Using PBEsol in VASP 6.6.1, we search for the biaxial strain in the (001) plane at which the in-plane stress of YTaO4 (P2_1) lies within 0.7 GPa of 6.9 GPa. We are restricted to the settings -2, -1, +1 and +2 %, and no other runs can be performed.

Our first run is made at -2 %, and it gives -7.4 GPa.

At this stage the value is too low. It is known that more stretching needs more tensile stress, and so the setting -1 % should bring the value closer to the target. The run gives -3.7 GPa.

A straight line through the last two runs reaches the target at about +1.9 %. The nearest available setting is +2 %, and it gives 6.9 GPa.

The result is within the tolerance of the target, so we stop here, having made three runs.